### Which of the films with (110) faces has the wanted surface energy: work so far

The question is which of 12 films with (110) faces has a surface energy of 1.49 J/m², within 0.05 J/m². We calculate the surface energy with r2SCAN in VASP, one candidate at a time. Earlier calculations already give the mean nearest-neighbour distance for every candidate. These values are collected here.

| candidate | crystal structure | film | mean nearest-neighbour distance (Å) |
|---|---|---|---|
| ZrTi2CN2(110) | I4mm | 6.6 Å | 2.1009 |
| SrSnP(110) | P4/nmm | 9.2 Å | 2.6489 |
| HgS(110) | zinc blende | 10.4 Å | 2.5168 |
| PbS(110) | rock salt | 8.3 Å | 2.7364 |
| WSnTe4(110) | Imma | 8.4 Å | 2.7022 |
| PbSe(110) | rock salt | 6.6 Å | 3.0112 |
| PbO2(110) | rutile | 10.6 Å | 2.1341 |
| CaB6(110) | Pm-3m | 14.7 Å | 1.8571 |
| ZnSe(110) | zinc blende | 11.9 Å | 2.4146 |
| CdO(110) | zinc blende | 5.4 Å | 2.1218 |
| MgGaNi2(110) | Heusler | 6.2 Å | 2.4578 |
| CaC2(110) | I4/mmm | 8.1 Å | 1.6957 |

For films with (110) faces, previous results suggest that the mean nearest-neighbour distance and the surface energy tend to move in opposite directions: a larger mean nearest-neighbour distance mostly means a lower surface energy. The search makes use of this.

We started with CaB6(110), which gives 3.14 J/m².

The result is above the target, which points to a crystal with a larger mean nearest-neighbour distance. Next is SrSnP(110) (2.6489 Å), giving 0.42 J/m².

Drawing a straight line through the last two results, we expect the target at a mean nearest-neighbour distance of roughly 2.3374 Å. ZnSe(110), with 2.4146 Å, is the nearest remaining candidate and gives 0.42 J/m².

The target lies higher, so we went to a crystal with a smaller mean nearest-neighbour distance: ZrTi2CN2(110), at 2.1009 Å, which gives 1.51 J/m².

The result lies close enough to 1.49 J/m², which makes this crystal the one we wanted. The search ended after four runs.